Finding the biaxial strain in the (0001) plane at which TaNb2N3 (P-6m2) reaches a target mean nearest-neighbour distance

Target: a mean nearest-neighbour distance of 2.1857 Å for TaNb2N3 (P-6m2), within 0.0030 Å. Setting to vary: biaxial strain in the (0001) plane. Each value is calculated with PBEsol in VASP 6.6.1. The available settings are -3, -1.5, 0, +1.5 and +3 %. No other values can be run.

We start at 0 %. The result is 2.2137 Å. We try -3 % next, because the value is too high and stretching a crystal usually moves its atoms apart. The run gives 2.1873 Å. This is within the tolerance. The search ends after two runs.